## Determination of the biaxial strain in the (001) plane that yields a prescribed mean nearest-neighbour distance in TaNb3 (Fm-3m)

The aim is a mean nearest-neighbour distance of 2.832 Å for TaNb3 (Fm-3m), with a tolerance of 0.001 Å. The required biaxial strain in the (001) plane is located by a series of PET-OMAD-S calculations in UPET. The settings considered here are restricted to -2, -1, 0, +1 and +2 %.

The first run, at +2 %, yields 2.851 Å. It is known that stretching a crystal usually moves its atoms apart. With the current value too high, the calculation was therefore repeated at 0 %, which yielded 2.837 Å.

A straight line through the last two runs reaches the target at about -0.7 %. The nearest available setting, -1 %, gives 2.832 Å. This lies within the tolerance, and the search was concluded after three runs.